Problem: at which strain along [100] under uniaxial stress does the density of Ge3C (P-4m2) reach 5.18 g/cm³, within 0.01 g/cm³? We answer this with GFN1-xTB calculations in tblite 0.8.0. Calculations are available only at the following settings: -2, -1, 0, +1 and +2 %.

At 0 %, the first result is 5.22 g/cm³. Physics tells us that stretching a crystal usually lowers its density. With the current value too high, the search moves to +1 %, which gives 5.20 g/cm³. A straight line through the last two runs reaches the target at about +2.0 %. The nearest available setting is +2 %, which gives 5.18 g/cm³. Since this result is within the tolerance of the target, no further run is needed.